### Selecting from crystals that contain niobium by formation energy

Goal: a formation energy of -1.002 eV/atom (tolerance 0.040 eV/atom) among 11 crystals that contain niobium. Method: MACE-MPA-0 in MACE, one candidate per run.

The table below gives the mean nearest-neighbour distance of each candidate, taken from earlier calculations.

| candidate | mean nearest-neighbour distance (Å) |
|---|---|
| Zr2NbCN2 (I4mm) | 2.2301 |
| NbCu6Mo (P4/mmm) | 2.5777 |
| HfTaNbRu3 (P4mm) | 2.7415 |
| ZrNbCrN3 (Imm2) | 2.1431 |
| Zr2TiNbSi8 (Pmm2) | 2.5447 |
| Nb3C2 (Pnma) | 2.2502 |
| NbAlCo2 (P4/mmm) | 2.5270 |
| Ta5NbCN2 (P1) | 2.1683 |
| TaNb2W2 (I4/mmm) | 2.7952 |
| NbNiSi2Ge2 (F222) | 2.6360 |
| TaNb7P8 (Fmm2) | 2.5129 |

Earlier results for crystals that contain niobium show that those with a larger mean nearest-neighbour distance mostly have a higher formation energy. I use this to guide the choice.

My first calculation was for HfTaNbRu3. It gave -0.432 eV/atom. The result is above the target. Next came TaNb7P8, with a smaller mean nearest-neighbour distance of 2.5129 Å, which gave -0.986 eV/atom. This is the crystal the search was meant to find, and no further candidates need checking.